**The Young's modulus of crystals that contain tin and the search for a match**

The task is to find which of 10 crystals that contain tin has a Young's modulus of 23.1 GPa, give or take 4.0 GPa. Each candidate is calculated in turn with PBE+D3, using CP2K 2026.2. Earlier calculations already provide the formation energy of each candidate, as listed below.

```json
[
  {"candidate": "GaGeSn2 (Cm)", "formation energy (eV/atom)": 0.07},
  {"candidate": "Ge9Sn (Imm2)", "formation energy (eV/atom)": 0.02},
  {"candidate": "SnS2 (Fd-3m)", "formation energy (eV/atom)": -0.42},
  {"candidate": "ZnSnSeC (I2_12_12_1)", "formation energy (eV/atom)": 0.26},
  {"candidate": "In2Ag4SnSb (Pmm2)", "formation energy (eV/atom)": 0.05},
  {"candidate": "GeSn2Sb (Cm)", "formation energy (eV/atom)": 0.08},
  {"candidate": "SnS2 (CdI2 type)", "formation energy (eV/atom)": -0.43},
  {"candidate": "GeSn3C2 (Imm2)", "formation energy (eV/atom)": 0.79},
  {"candidate": "SiSnC2 (R3m)", "formation energy (eV/atom)": 0.68},
  {"candidate": "ZnSnBr6 (R3)", "formation energy (eV/atom)": -0.93}
]
```

Among crystals that contain tin, a higher formation energy has mostly gone together with a higher Young's modulus in earlier results, and the search makes use of this.

1. First in line is GeSn2Sb, with a result of 54.6 GPa.
2. The result is above the target. Turning to a crystal with a lower formation energy, we pick Ge9Sn (0.02 eV/atom) and get 96.5 GPa.
3. Against expectation, the result for Ge9Sn is further from the target than before. The formation energy is only part of the story, and the search proceeds. To bring the value down toward the target, we take SnS2 (CdI2 type), with a lower formation energy of -0.43 eV/atom. Its result is 55.4 GPa.
4. A straight line through the last two results puts the target at a formation energy of about -0.78 eV/atom. Of the candidates left, ZnSnBr6 comes nearest (-0.93 eV/atom), and it gives 24.7 GPa.

This result is within the tolerance, and so this crystal is the answer to the search.